For SiGe9 (I-4m2), the question is what biaxial strain in the (001) plane gives an in-plane stress of -1.1 GPa, within 0.3 GPa. Runs at different settings were calculated in VASP with r2SCAN. Calculations can only be carried out at the following settings: -2.4, -1.2, +1.2 and +2.4 %.

Starting at +1.2 %, the calculated value is 1.9 GPa. At this stage the value is too high. Since more stretching needs more tensile stress, the search moved to -1.2 %, and the calculation there gave -1.2 GPa.

This meets the target of -1.1 GPa within the tolerance, and the search ends. Interpolation between the runs gives about -1.12 % as the setting for exactly -1.1 GPa.